At what strain along [1-100] under uniaxial stress does the mean nearest-neighbour distance of Ti2AlC (P6_3/mmc) come to 2.2788 Å, within a tolerance of 0.0010 Å? Calculations with HSE06 in the unnamed code are used to find out. Calculations for this entry are available only at -3, -2, -1 and 0 %.

Starting at 0 %, the calculation gives 2.2884 Å. Given that stretching a crystal usually moves its atoms apart, a result that is too high calls for a move toward -2 %. The run there gives 2.2693 Å.

Taking a straight line through the previous two runs, the target falls at about -1.0 %, and the closest setting that can be used, -1 %, produces 2.2786 Å. The value is close enough to the target of 2.2788 Å, which ends the search after three runs.